### Tuning the density of states near the Fermi level of V3Se4 (C2/m) by biaxial strain in the (001) plane

Using PBEsol in VASP, we search for the biaxial strain in the (001) plane that gives V3Se4 (C2/m) a density of states near the Fermi level of 0.58 states/eV per atom, within 0.01 states/eV per atom. Calculations were possible only at -1, 0, +1 and +2 %.

We start at 0 %, which gives 0.54 states/eV per atom.

The value is below the target. With only one run we cannot tell which direction helps, so we try +1 % as well, which gives 0.50 states/eV per atom.

Drawing a straight line through the last two results, we expect the target at about -1.0 %. The nearest setting we can use is -1 %. It gives 0.58 states/eV per atom.

With this result inside the tolerance, we can stop the search.